Among 11 films that contain molybdenum, we want one whose density of states near the Fermi level is 1.275 states/eV per atom, within 0.030 states/eV per atom. The density of states near the Fermi level comes from PBEsol calculations in the unnamed plane-wave code, one crystal at a time.

Earlier calculations provide one more number per candidate, the mean nearest-neighbour distance. See the table.

```
candidate       crystal structure                    film  mean nearest-neighbour distance (Å)
Ag2Mo3(100)                  C2/m                   6.8 Å                               2.5491
TiMo(100)                    Cmmm                   9.4 Å                               2.5854
Mo2O3(10-11)                    –  10 Å, O at the surface                               1.9867
MoSiC2(11-20)                P3m1                   9.3 Å                               1.8907
TaMoN(101)                 P4/nmm                   8.6 Å                               2.1143
W4Mo(010)                    Fmmm                   6.7 Å                               2.6641
NbMoAs2(10-10)              P-3m1                   5.8 Å                               2.5646
WMo(010)                     Imma                   8.9 Å                               2.6525
VMoN2(10-10)                P-3m1                   4.8 Å                               2.0109
WMo4C5(010)                  Amm2                   7.2 Å                               2.1040
TaV2MoC4(010)                C2/m                   6.0 Å                               1.9968
```

For films that contain molybdenum, earlier results show that a larger mean nearest-neighbour distance mostly goes with a higher density of states near the Fermi level. We use this to pick the next candidate.

We start with TaV2MoC4(010). Its density of states near the Fermi level comes out as 0.683 states/eV per atom.

This falls short. We try TiMo(100), with a larger mean nearest-neighbour distance of 2.5854 Å. It gives 1.271 states/eV per atom.

So this crystal is the one we wanted. We stop.